Calculations with LDA (CP2K 2026.2) were run on one candidate after the other to find which of 13 crystals that contain aluminium has a band gap of 5.261 eV, with a tolerance of 0.200 eV. Structural relaxation had been carried out separately with PBE, prior to the calculations reported here. Already available for all candidates is the mean atomic mass, as listed here.

```
candidate    structure  mean atomic mass (u)
Al5GaN6             Cm                 24.06
AlPO4           P3_121                 20.33
ScAl3O6             R3                 22.19
AlGa7N8             Cm                 39.19
YScAlN3           P3m1                 33.81
Al4GaInN6           Pm                 31.38
TiMn4Al8        I4/mmm                 37.19
La12AlGaAs2     I4/mmm                119.59
Mg5Al2            C2/m                 25.07
Al5InN6           P31m                 27.81
AlGaPN            Pmm2                 35.42
Y4AlInN6          Pmmm                 48.46
V2AlO4        I4_1/amd                 27.55
```

For crystals that contain aluminium, earlier results indicate that the band gap is mostly smaller where the mean atomic mass is higher. This relation was used to choose candidates.

The first candidate is Mg5Al2, with a calculated band gap of 0.000 eV.

Since the value falls short, a candidate with a lower mean atomic mass comes next. That is ScAl3O6 (22.19 u), which gives 4.968 eV.

Since the value is below the target, the next choice is AlPO4, whose mean atomic mass is lower at 20.33 u. The result is 5.270 eV.

This matches 5.261 eV within the tolerance, and the search ends with this crystal.